Choice of pressure for a set density of MgTi2O5 (Cmcm)

This entry seeks the pressure at which MgTi2O5 (Cmcm) has a density of 3.795 g/cm³. A deviation of 0.009 g/cm³ is accepted. The runs use PBEsol in VASP. Runs are available only at the following settings: 0, 3, 6 and 9 GPa.

Starting at 0 GPa gives a value of 3.671 g/cm³. The value so far is too low. It is known that pressure raises the density. The next setting is chosen on the side this points to. That setting is 6 GPa. It gives 3.795 g/cm³. The tolerance is met. The search is complete after two runs.